The aim here is to find the strain along [100] under uniaxial stress at which ZrHfTiN3 (Imm2) has a transverse strain of −0.320 %, within 0.040 %. The calculations use r2SCAN in the unnamed code. Runs exist for -1.6, -0.8, +0.8 and +1.6 % and for no other settings.

At +0.8 %, the first result is −0.198 %. So far the result is too high. We know that a crystal that is stretched in one direction usually shrinks across it, so the search moves to +1.6 %. That run gives −0.389 %. This search has no setting that works. The target of −0.320 % sits between the results for +0.8 % and +1.6 %, which are next to each other among the available settings, and neither is close enough. Of the two, +1.6 % comes nearest with −0.389 %. A linear interpolation gives about +1.31 % for the target.